**Searching crystals of space group P3m1 for a target elastic constant C11**

The aim is to find, among 14 crystals of space group P3m1, one with an elastic constant C11 of 85.73 GPa (tolerance 20.00 GPa). Candidates are calculated one by one using PET-OMAD-S in UPET 0.3.1. For each candidate, the volume per atom is already known from earlier calculations and is given here.

| candidate | volume per atom (Å³) |
|---|---|
| Si2Ge4SnPb | 25.485 |
| TiWSeS | 15.026 |
| Zr2Si4Ge3C3 | 17.409 |
| VSi3C4 | 10.580 |
| In2SbAs | 31.384 |
| Ge4PbC3 | 16.119 |
| Al5GaAs2N4 | 13.956 |
| ZrTa3Nb4N8 | 10.586 |
| Ga2In4As3N3 | 19.649 |
| Hf2TaC2N | 11.541 |
| YAl2Ga3N6 | 12.046 |
| InAuSb2 | 31.066 |
| Mg4TeSe2S | 26.823 |
| ZrHfWC3 | 11.564 |

The choice was guided by earlier results for crystals of space group P3m1: where the volume per atom is larger, the elastic constant C11 is mostly lower.

First candidate: Ge4PbC3, 162.41 GPa. To bring the value down, a candidate with a larger volume per atom is needed. Ga2In4As3N3, whose volume per atom is 19.649 Å³, gives 109.27 GPa. The value is above the target, so Si2Ge4SnPb is chosen for its larger volume per atom of 25.485 Å³. Its result is 96.97 GPa. This crystal meets the target within the tolerance, and the search finished after three runs.